The aim is to identify, among 14 crystals that contain beryllium, a crystal whose longitudinal speed of sound is 4.2 km/s within 0.1 km/s. Calculations with PET-OMat-S in UPET 0.3.1 are performed on one candidate at a time.

The candidates and their known values of the mean atomic mass are presented in the following table.

```
candidate,mean atomic mass (u)
Ti8Mn4Be3Os (Pm-3m),51.25
Zn4BeSe5 (I-4m2),66.54
Zn2BeSeS2 (P3m1),47.14
BeCd4Te4Se (R3m),104.80
LiBeBi (P4/nmm),74.98
Be3CoO4 (I-42m),18.75
BeCd2SeS2 (P3m1),62.82
CaBe2AsP (C2/m),32.80
TiBeCo2 (Heusler),43.69
BeCd2Se2S (Imm2),70.64
Zn4Be2TeSe3S2 (Cm),59.01
Zn2Be2SeS3 (P3m1),40.49
Zn4Be2Te3Se3 (Cm),74.94
BePbS2 (P4/mmm),70.08
```

In crystals that contain beryllium, a higher mean atomic mass has usually been associated with a lower longitudinal speed of sound. This observation, limited to crystals that contain beryllium, guides the order in which candidates are examined. The search begins with Be3CoO4, for which the calculation gives 8.9 km/s. This result is too high, so a crystal with a higher mean atomic mass is taken next: LiBeBi, whose mean atomic mass is 74.98 u. It gives 2.9 km/s. A linear estimate from the last two results puts the target near a mean atomic mass of 62.80 u. Of the candidates still available, BeCd2SeS2, at 62.82 u, is closest, and its calculation yields 4.4 km/s. According to a straight line through the two most recent results, the target corresponds to a mean atomic mass of about 64.44 u. The candidate closest to this value is Zn4BeSe5, with 66.54 u, and it produces 4.5 km/s. The calculation for Zn4BeSe5 departs from the target rather than approaching it. This indicates that other factors besides the mean atomic mass play a part. The search goes on. Since the value exceeds the target, the search turns to a crystal with a higher mean atomic mass, namely BeCd2Se2S (70.64 u). The result is 4.1 km/s. The value lies within the tolerance of the target, and the crystal sought has been identified after five runs.